We looked for the share of Te replaced by S at which Bi2Sb2Te3Se3 (Cm) has a lattice parameter c of 6.966 Å, to within 0.010 Å, using SevenNet-l3i5+D3(BJ) in SevenNet. Calculations could be set up at 0, 33.3, 66.7 and 100 % and at no other settings.

The search began at 66.7 %. The result was 7.073 Å. The value was above the target. Since the direction was not yet known, we tried 0 % next and got 7.246 Å. The last step went the wrong way, so the next run was at 100 %, on the other side. It gave 6.969 Å. With that, the target was met and the search was closed.